Which of 10 crystals that contain cadmium has a formation energy of -1.28 eV/atom, within 0.05 eV/atom? We calculate the formation energy with PBE+D3 in VASP, one candidate at a time.

For each candidate, the mean nearest-neighbour distance is already known from previous calculations. The table collects these values.

```
candidate    structure  mean nearest-neighbour distance (Å)
Cd3Br2Cl2F2       Fmmm                                2.399
Ca4Li2ZnCd        R-3m                                3.233
CdCu              P4mm                                2.652
Cd3Br4F2        I4/mmm                                2.446
CdSnAs2          I-42d                                2.638
Be3Cd3Se5S        P3m1                                2.327
Cd3Cl4F2        I4/mmm                                2.362
ZnCd2Hg2S5        Imm2                                2.484
Mg3Cd3Se5S        P3m1                                2.561
Ca4Li2CdHg        R-3m                                3.265
```

Earlier calculations on crystals that contain cadmium reveal a trend: the crystals with a larger mean nearest-neighbour distance mostly show a higher formation energy as well. The search follows this trend.

We begin with Cd3Cl4F2, which gives -1.35 eV/atom. The value lies below the target. We therefore choose Cd3Br2Cl2F2, with a larger mean nearest-neighbour distance of 2.399 Å, and obtain -1.31 eV/atom. The crystal therefore satisfies the condition, and the search stops here.